# Finding the biaxial strain in the (010) plane that gives WSiC2 (Pmn2_1) the wanted density

At what biaxial strain in the (010) plane does the density of WSiC2 (Pmn2_1) come to 8.433 g/cm³, within 0.010 g/cm³? This is settled by calculations with UPET using PET-OMAD-S. In practice this question can only be addressed at 0, +0.75, +1.5 and +2.25 %, since these are the only settings at which runs are possible.

The opening run is made at 0 % and returns 8.516 g/cm³. The result so far was too high, and since stretching a crystal usually lowers its density, the next run used +1.5 %, which gave 8.353 g/cm³.

A linear estimate based on the two latest runs gives roughly +0.76 %, and the calculation at the closest available setting, +0.75 %, returns 8.433 g/cm³. This value is within the tolerance of the target, so no further runs were needed, and the search was complete after three runs.